### Crystals of space group I4mm: screening by band gap

The band gap of 11 crystals of space group I4mm is calculated one by one with WC in SIESTA until one comes to 1.738 eV within 0.070 eV. Earlier calculations provide the mean nearest-neighbour distance for all candidates, as shown here.

| candidate | mean nearest-neighbour distance (Å) |
|---|---|
| TaSbO5 | 1.902 |
| TaSbSe5 | 2.500 |
| Na6PbO5 | 2.256 |
| TaNb3Ge4Bi2Sb2 | 2.778 |
| TaSbS5 | 2.358 |
| BaSrTi2O6 | 2.094 |
| Ni6SbSe2 | 2.426 |
| LaRhGe3 | 2.590 |
| WSnO5 | 1.861 |
| ZrWO5 | 1.870 |
| ZrTiPb2O6 | 2.075 |

Within crystals of space group I4mm, earlier data link a larger mean nearest-neighbour distance with a smaller band gap in most cases. This guides the choice, and the rule is not applied beyond crystals of space group I4mm. Ni6SbSe2 comes first and gives 0.000 eV. This is too low, so a crystal with a smaller mean nearest-neighbour distance is next: WSnO5, with 1.861 Å. It gives 1.751 eV. This crystal is the one sought, and the search ends after two runs.